Which of 12 crystals that contain gallium has a density of 4.243 g/cm³ within 0.070 g/cm³? Candidates calculated in turn with r2SCAN using VASP 6.6.1. Table of candidates with mean atomic mass, known in advance:

```
candidate      structure  mean atomic mass (u)
GaIn3Sb3N           Amm2                 99.18
Ti2Ga           P6_3/mmc                 55.15
GaInTeS2            Imm2                 75.25
GaIn3N4             R-3m                 58.78
Zn3GaN4            P-43m                 40.24
ScAl4Ga3N8            Cm                 29.63
YGaP2              P-4m2                 55.14
AlGa2In2SbAs4         Cm                 81.75
V4GaSe8            F-43m                 69.64
Ga2InP3            I-4m2                 57.86
GaAl3N4               Pm                 25.84
NaGaO2          P6_3/mmc                 31.18
```

Previous results for crystals that contain gallium: higher mean atomic mass, mostly higher density. Used to order the candidates.

1. Began with GaIn3Sb3N, which gives 5.896 g/cm³.
2. Above target. The next candidate, GaInTeS2, has a lower mean atomic mass of 75.25 u and returns 4.302 g/cm³.

GaInTeS2: 4.302 g/cm³. Meets 4.243 g/cm³. Done after two runs.